### Selecting among crystals of four elements by volume per atom

The task is to find a crystal with a volume per atom of 18.9 Å³, within 0.4 Å³, among 10 crystals of four elements. Each candidate is calculated separately with PBE+D3(BJ) in the unnamed code. The candidates and their known mean atomic masses appear in the table.

| candidate | structure | mean atomic mass (u) |
|---|---|---|
| Li2Ga2TeSe3 | P3m1 | 65 |
| NbSnSe2S2 | P-6m2 | 72 |
| VBiP2Br2 | Pm | 80 |
| WSnSeS3 | P3m1 | 80 |
| VMo2SnS8 | P-6m2 | 52 |
| Nb3MoSeS7 | P3m1 | 57 |
| Sr2ZrHfO6 | P4/mmm | 54 |
| In6TeSe2S3 | Cm | 89 |
| ZrTi2SnTe8 | P2/m | 111 |
| As2SeSCl2 | P2_1/m | 55 |

The choice is guided by a trend seen in earlier results for crystals of four elements. In these, the volume per atom is mostly larger where the mean atomic mass is higher.

A first calculation for NbSnSe2S2 gives a volume per atom of 21.4 Å³.

The value lies above the target. A lower mean atomic mass is called for, and Li2Ga2TeSe3, at 65 u, gives 24.9 Å³.

For Li2Ga2TeSe3, the value moved the wrong way. So the mean atomic mass does not decide the matter alone. The search proceeds. The next candidate, Sr2ZrHfO6, has a lower mean atomic mass of 54 u, since the last result was too high. It gives 14.2 Å³.

A linear estimate gives a mean atomic mass of about 59 u for the target. Of the candidates left, Nb3MoSeS7 lies closest, at 57 u. It gives 18.7 Å³.

The result falls within the tolerance around the target. This crystal is therefore the one looked for, found after four runs.